## Tuning the longitudinal speed of sound of HfB2 (P6/mmm) by share of Hf replaced by Al

Aim: find the share of Hf replaced by Al at which HfB2 (P6/mmm) has a longitudinal speed of sound of 7.0 km/s, within 0.1 km/s. The runs use PET-OMAD-S in UPET. We can run at 0, 25, 50 and 75 % and at no other settings.

At 50 % the calculation returns 7.4 km/s.

Too high so far. A second run at 0 % is needed to see which way to move. Result: 6.7 km/s.

The last two runs, joined by a straight line, point to roughly 21 %. Running at 25 %, the nearest available, gives 7.0 km/s.

This meets the target of 7.0 km/s to within the tolerance, and the search ends.

For the record, every run described above, oldest first:

| share replaced (%) | longitudinal speed of sound (km/s) |
|---|---|
| 50 | 7.4 |
| 0 | 6.7 |
| 25 | 7.0 |